### Biaxial strain in the (100) plane needed for ZrO2 (P4_2/nmc) to reach a target minimum direct gap

For ZrO2 (P4_2/nmc), the biaxial strain in the (100) plane was sought at which the minimum direct gap equalled 6.043 eV to within 0.020 eV. All runs used HSE06@PBE in GPAW 26.7.0. The crystal structures had been relaxed with PBE beforehand. No runs could be made outside the settings -4.5, -3, -1.5 and 0 %.

At 0 %, the initial run yielded 6.144 eV.

The search started from an end setting, where the value was found to be too high. This left settings on one side only. -3 % followed and yielded 6.005 eV.

A straight-line estimate through the last two results gave roughly -2.2 %. Rounded to the nearest available setting, -1.5 %, this yielded 6.085 eV.

No setting met the tolerance. The target of 6.043 eV lay between the results for the neighbouring settings -3 % and -1.5 %, but neither result was close enough. The closest was -3 %, with 6.005 eV. Linear interpolation between the two put the target at about -2.3 %.